For AlN (zinc blende), the pressure depends on the biaxial strain in the plane normal to [001]. The aim is to find the setting that gives 1.85 GPa within a tolerance of 0.40 GPa, and LDA calculations in the unnamed plane-wave code are used for this. The settings at which a calculation may be performed are restricted to -3, -2.5, -2, -1, -0.5, +0.5, +1, +1.5, +2.5 and +3 %.

A first run is made at +2.5 %, and a value of -4.18 GPa is obtained. The next setting is fixed by the observation that stretching a crystal lowers the pressure in it. As the present value is too low, the run is made at +1 %. It gives -1.80 GPa.

A straight line through the last two runs reaches the target at about -1.30 %. The nearest available setting is -1 %, which gives 1.98 GPa. The target of 1.85 GPa is thus met within the tolerance, and the search is complete after three runs.

In the table that follows, the runs are reproduced in the sequence in which they were carried out.

| strain (%) | pressure (GPa) |
|---|---|
| 2.5 | -4.18 |
| 1 | -1.80 |
| -1 | 1.98 |